A crystal with a set mean nearest-neighbour distance among crystals of three elements

Looking among 13 crystals of three elements for a mean nearest-neighbour distance of 2.807 Å within 0.030 Å. Mean nearest-neighbour distance is calculated for one candidate at a time, with PBE in GPAW 26.7.0.

Each candidate with its known mean atomic mass:

```
candidate     structure  mean atomic mass (u)
Cs2PbO3          Cmc2_1                 86.84
Al4CuRh            I422                 45.73
ZnBe4Cu           F-43m                 27.50
ZrSiC2               Cm                 35.83
YSc2N3             Cmcm                 36.81
LuAlAu     half-Heusler                132.97
Ca2SeS           P4/mmm                 47.80
Co2IrRu          P4/mmm                102.79
Ga3SbP2           I-4m2                 65.48
Cu3AsS4          Pmn2_1                 49.23
Fe6SiGe          P4/mmm                 54.47
V2CO              P-6m2                 32.47
Al2TeN             R-3m                 48.89
```

Among crystals of three elements, a higher mean atomic mass has mostly gone with a larger mean nearest-neighbour distance in earlier results. The choice follows this.

ZrSiC2 first: 1.994 Å. The value lies below the target, and a candidate with a higher mean atomic mass is taken: LuAlAu (132.97 u), which gives 2.824 Å. 2.824 Å for LuAlAu meets the target of 2.807 Å, after two runs.